This section determines the share of Si replaced by Ge at which the maximum zone-centre vibration frequency of Si (I4/mmm) reaches 413 cm⁻¹, within 9 cm⁻¹, using PBEsol calculations in GPAW 26.7.0. Runs can be carried out at 0, 25, 62.5, 87.5 and 100 %, and at no other setting.

The first run, at 0 %, gives 533 cm⁻¹. The value from the first run, made at the end of the available range, is too high. The search accordingly moves to the settings that remain on one side, beginning with 25 %, which gives 500 cm⁻¹. A linear estimate from the last two results places the target near 91 %. The closest setting available, 87.5 %, yields 395 cm⁻¹. As 25 % and 87.5 % give results on either side of the target, the next setting is 62.5 %. It yields 418 cm⁻¹. The result therefore matches the target of 413 cm⁻¹ within the tolerance, and no further runs are needed. Between the calculated points, the exact target of 413 cm⁻¹ corresponds to roughly 67.9 %.